Sequential PBEsol calculations in VASP are used to identify, among 12 crystals of space group P222, a crystal with a band gap of 1.4 eV within 0.1 eV.

Earlier calculations give the formation energy of each candidate:

| candidate | formation energy (eV/atom) |
|---|---|
| RbYCdN2 | -0.2892 |
| Mg5Cd3Te8 | -0.6532 |
| GaInCdTe4 | -0.3076 |
| AlGa2InSb4 | 0.0191 |
| In4Sb2AsP | -0.0921 |
| GaInCdSe4 | -0.5496 |
| AlInB2Sb4 | 0.5690 |
| Mg5Cd3Se8 | -0.9676 |
| SiGeSnPb5 | 0.3361 |
| CsYCdN2 | -0.3104 |
| CsRbY2Cd2N4 | -0.2964 |
| GaInCdS4 | -0.6365 |

Earlier results for crystals of space group P222 show that a higher formation energy mostly accompanies a smaller band gap. This trend guides the choice of candidates.

The first candidate, SiGeSnPb5, gives a band gap of 0.0 eV. The value falls short of the target. GaInCdSe4, whose formation energy is lower at -0.5496 eV/atom, is calculated next. It gives 0.8 eV. The result is too low. Next is a crystal with a lower formation energy: Mg5Cd3Se8, with -0.9676 eV/atom. It gives 1.7 eV. A straight line through the last two results places the target at a formation energy of about -0.8283 eV/atom. The closest remaining candidate is Mg5Cd3Te8 (-0.6532 eV/atom), which gives 1.6 eV. This is above the target, so the next candidate has a higher formation energy: GaInCdS4, with a formation energy of -0.6365 eV/atom. It gives 1.5 eV. The crystal therefore matches the target of 1.4 eV within tolerance, after five runs.